## Selecting one of the crystals that contain tin by its band gap

The question is which of 8 crystals that contain tin has a band gap of 1.3 eV, within 0.1 eV. The band gap was calculated for one candidate at a time, with WC in GPAW. Structural relaxation was carried out separately, with r2SCAN, prior to these calculations. For guidance, the table gives the known mean atomic mass of every candidate.

```
candidate             mean atomic mass (u)
ZnSn2O3 (C2/m)                          58
NiAg2Sn (P4/nmm)                        98
SrAlSn (P6_3/mmc)                       78
Ba2Zr4SnPbO12 (Amm2)                    58
GeSnO4 (Pmmm)                           43
Si10GeSn (Pm)                           39
SrCdSn2P4 (I-4)                         70
ZrTiSn2O6 (R3m)                         47
```

Among crystals that contain tin, a higher mean atomic mass has generally gone together with a smaller band gap in earlier results. The selection here is guided accordingly.

1. The calculation for SrAlSn, the first candidate, gives 0.0 eV.
2. Too low, so ZnSn2O3 was next, as its mean atomic mass of 58 u is lower. The result was 1.3 eV.

With this result, the crystal sought has been found, after two runs.